We search 10 films with (11-20) faces for a surface energy of 0.63 J/m² within 0.07 J/m². The surface energy of each candidate is calculated separately with MACE-MPA-0 in MACE.

The table below gives the mean nearest-neighbour distance of each candidate. All values come from earlier calculations.

| candidate | crystal structure | film | mean nearest-neighbour distance (Å) |
|---|---|---|---|
| MgZnSe2(11-20) | R3m | 6.1 Å | 2.466 |
| TiAlO3(11-20) | R3c | 9.8 Å | 1.873 |
| AuPt(11-20) | WC type | 8.3 Å | 2.705 |
| La2CuAgSi2(11-20) | P-6m2 | 8.5 Å | 2.637 |
| Si2Ge2SnC(11-20) | P3m1 | 7.6 Å | 2.164 |
| Al2AsP(11-20) | P3m1 | 5.9 Å | 2.359 |
| Ga5SbAs4(11-20) | R3m | 4.1 Å | 2.464 |
| TiAlN2(11-20) | R-3m | 4.3 Å | 2.046 |
| VSiC2(11-20) | P3m1 | 6.2 Å | 1.849 |
| WO3(11-20) | P6/mmm | 8.6 Å | 1.915 |

We rely on a trend found in earlier results for films with (11-20) faces. A larger mean nearest-neighbour distance there mostly comes with a lower surface energy. This trend informs which candidate to try.

The first candidate is VSiC2(11-20), with a surface energy of 2.10 J/m².

This result is too high, so the next candidate should have a larger mean nearest-neighbour distance. It is MgZnSe2(11-20), with a mean nearest-neighbour distance of 2.466 Å, and gives 0.39 J/m².

Drawing a straight line through the last two results gives a mean nearest-neighbour distance near 2.379 Å. Al2AsP(11-20), with a mean nearest-neighbour distance of 2.359 Å, is the nearest candidate left and yields 0.66 J/m².

The crystal therefore meets the target. No further candidates were examined.